For Li2Se (antifluorite), the biaxial strain in the (111) plane is varied until the strain normal to the plane is 0.81 % within 0.09 %. All runs use PBE+D3(BJ) in Quantum ESPRESSO 7.5. The settings open to calculation are -2, -1, +1 and +2 %, and no others.

At -1 % the result is 0.42 %. The value so far is too low. Since a crystal that is stretched in a plane usually gets thinner across it, the next run uses -2 %, which gives 0.87 %. This is within the tolerance. The search is complete after two runs. An interpolation between runs gives about -1.87 % for exactly 0.81 %.